### The volume per atom of SrCu2O2 (I4_1/amd) as a function of biaxial strain in the (110) plane

My aim in this section is to find the biaxial strain in the (110) plane at which SrCu2O2 (I4_1/amd) attains a volume per atom of 15.319 Å³, to within 0.020 Å³. The calculations were done with PBE, using VASP 6.6.1. Calculations are available only at the following settings: -2, -1, 0, +1 and +2 %.

The run at 0 %, with which I began, gives 15.198 Å³. The value so far is too low. Since stretching a crystal usually gives it more volume, I move to +1 %, which gives 15.305 Å³. This meets the target of 15.319 Å³ within the tolerance, which concludes the search.